**Control of the density of Ba (bcc) by share of Ba replaced by Cs**

PBEsol calculations with VASP locate the share of Ba replaced by Cs giving Ba (bcc) a density of 3.89 g/cm³ (tolerance 0.09 g/cm³). The accessible settings are restricted to 0, 25, 50, 75 and 100 %.

The first run, at 25 %, gives 3.49 g/cm³. Since the result is too low and a single run fixes no direction, 50 % is tried next and gives 2.96 g/cm³. The last two results, joined by a straight line, meet the target near 6 %. At 0 %, the closest available setting, the value is 3.92 g/cm³. This is within tolerance, and the search ends.